Which of the crystals that contain selenium has the wanted transverse speed of sound

Aim: among 13 crystals that contain selenium, find one with a transverse speed of sound of 1.763 km/s, within 0.050 km/s. Candidates are calculated one by one with r2SCAN in VASP. The table lists the volume per atom of each candidate, as known from earlier calculations.

\begin{tabular}{lr}
\hline
candidate & volume per atom (Å³) \\
\hline
Cd3SeS2 (P-3m1) & 21.224 \\
ZrSe (WC type) & 20.130 \\
GeSe2 (I-42d) & 28.166 \\
Mg3HgSeS3 (P3m1) & 24.259 \\
CsKCdSe2 (P-4m2) & 35.554 \\
Mg3Hg2Se5 (I-4m2) & 27.537 \\
In2CdSe4 (spinel) & 26.783 \\
Sn3PbSeS3 (P4/mmm) & 25.791 \\
MnBeSe2 (P-4m2) & 21.161 \\
CdHg5Se6 (P31m) & 29.597 \\
GaHgSbSe (R3m) & 29.174 \\
Mg2SeS (P3m1) & 24.326 \\
HfSe (WC type) & 19.232 \\
\hline
\end{tabular}

Since a larger volume per atom has mostly meant a lower transverse speed of sound for crystals that contain selenium in earlier results, the next candidate is picked by its volume per atom.

First candidate: CsKCdSe2, with a transverse speed of sound of 1.413 km/s. To go up, the next choice is CdHg5Se6, whose volume per atom of 29.597 Å³ is smaller. It gives 1.342 km/s. Against the rule of thumb, CdHg5Se6 lands further from the target. The volume per atom alone does not decide the result, and the search continues. Since the result falls short of the target, the next candidate is chosen with a smaller volume per atom. This is In2CdSe4, with a volume per atom of 26.783 Å³, and its calculation yields 1.790 km/s. This crystal is the one the search was looking for.